The question was at which biaxial strain in the (0001) plane the in-plane stress of KNbO3 (R3m) reached -3.3 GPa, within 0.6 GPa. It was answered with PBEsol calculations in the unnamed plane-wave code. Runs were available for -2, -1, +1 and +2 %, and only for these.

Starting at +1 %, the calculation returned 2.7 GPa. The result up to this point was too high, and more stretching needs more tensile stress. The search accordingly moved to -2 %, where the value was -6.3 GPa. Taking a straight line through the previous two runs, the target lay at about -1.0 %. -1 % was the nearest setting available and gave -3.0 GPa. The search ended here, since the result was within the tolerance.